Target: minimum direct gap of 2.549 eV for MgTe (wurtzite), within 0.020 eV. Setting to vary: thickness of a film with (10-10) faces. Calculations with PBE in SIESTA 5.4.2. We can compute at 4, 7.9, 11.9 and 15.8 Å and at no other settings.

First calculation at 4 Å gives 2.960 eV.

The value from the first run was too high. That run was already at an end of the available settings. So the search moves to the one side left. Next is 7.9 Å, with 2.544 eV. This is within the tolerance of the target. The search ends.